The task is to find the pressure at which the volume per atom of ScGaCu2O4 (P-3m1) reaches 11.38 Å³, to within 0.04 Å³. Calculations with r2SCAN in the unnamed code are used to answer it. The settings that can be calculated are 0, 3, 6 and 12 GPa. Values in between cannot be run.

The initial run was made at 0 GPa and gave 11.81 Å³.
With the current result too high, the search moves to 6 GPa, because pressure lowers the volume per atom. The new value is 11.38 Å³.
The value falls within tolerance, which concludes the search after two runs.